# Searching films that contain sulfur for a target minimum direct gap

Among 10 films that contain sulfur, one with a minimum direct gap of 1.992 eV (tolerance 0.070 eV) is sought. Each candidate is calculated in turn with PBEsol in Quantum ESPRESSO. Earlier calculations give the mean nearest-neighbour distance of each candidate:

| candidate | crystal structure | film | mean nearest-neighbour distance (Å) |
|---|---|---|---|
| Cd3Te2S(10-10) | – | 12 Å, S at the surface | 2.64 |
| PbS(001) | rock salt | 8.8 Å | 2.86 |
| Cd5Se2S3(11-20) | R3m | 4.2 Å | 2.48 |
| Zn3Cd2S5(11-20) | R3m | 7.8 Å | 2.31 |
| LiZnPS4(100) | I-4 | 14.3 Å | 2.13 |
| BaZrS3(100) | Pnma | 7.1 Å | 2.55 |
| PbSO3(010) | P2_1/m | 5.3 Å | 1.71 |
| Pb5Se2S3(11-20) | R-3m | 4.2 Å | 2.73 |
| HgS(110) | zinc blende | 6.2 Å | 2.49 |
| Zn3BeSeS3(11-20) | R3m | 9.4 Å | 2.22 |

In earlier results for films that contain sulfur, mean nearest-neighbour distances and minimum direct gaps mostly move in opposite directions, a larger mean nearest-neighbour distance going with a smaller minimum direct gap. This guides the choice.

The first candidate is Cd3Te2S(10-10), with a minimum direct gap of 1.001 eV. The result is too low. Zn3BeSeS3(11-20), with the smaller mean nearest-neighbour distance of 2.22 Å, follows and gives 2.453 eV. The last two results, joined by a straight line, point to a mean nearest-neighbour distance near 2.35 Å. Zn3Cd2S5(11-20), at 2.31 Å, comes nearest and gives 2.168 eV. A linear estimate places the target near a mean nearest-neighbour distance of 2.37 Å. Of the remaining candidates, Cd5Se2S3(11-20) (2.48 Å) is closest and yields 1.987 eV. This matches 1.992 eV within the tolerance, so this crystal is the one looked for.